At which biaxial strain in the (0001) plane does the density of MnFe2 (CdI2 type) reach 8.010 g/cm³, within 0.020 g/cm³? Calculations with PBE in GPAW answer this. Each candidate setting must come from this list: -1.5, -0.75, 0, +0.75 and +1.5 %.

The search opens at 0 % with a result of 8.178 g/cm³.

The current value is too high. It is known that stretching a crystal usually lowers its density, so the search shifts to +0.75 % and finds 8.092 g/cm³.

A straight line through the last two runs reaches the target at about +1.47 %. The nearest available setting is +1.5 %, and it gives 8.006 g/cm³.

That meets the target of 8.010 g/cm³ within the tolerance, so no further runs are needed.